We search 10 crystals of space group P3m1 that contain sulfur for an elastic constant C11 of 88.00 GPa within 1.00 GPa. The elastic constant C11 of each candidate is calculated separately with PET-OMat-S in UPET. For each candidate, the volume per atom has been calculated before. These values are summarised in the table that follows.

| candidate | volume per atom (Å³) |
|---|---|
| GaCuSeS | 21.289 |
| Mg3Cd3SeS5 | 25.215 |
| Cd4Se3S | 28.943 |
| Mg4TeSeS2 | 26.589 |
| Pb3TeSeS | 30.697 |
| Mn2NiSeS2 | 15.523 |
| Zn4Se3S | 22.762 |
| Hg8Te3SeS4 | 31.134 |
| Hg4Se3S | 29.869 |
| Zn3HgSeS3 | 22.654 |

For crystals of space group P3m1 that contain sulfur, earlier results link the volume per atom to the elastic constant C11. Those with a larger volume per atom mostly have a lower elastic constant C11. The search makes use of this trend.

Candidate 1 is Mn2NiSeS2. Its elastic constant C11 is 107.59 GPa.

This result is too high, so the next candidate should have a larger volume per atom. It is GaCuSeS, with a volume per atom of 21.289 Å³, and gives 87.34 GPa.

This crystal is the one that was sought. Its value matches the target of 88.00 GPa within the tolerance.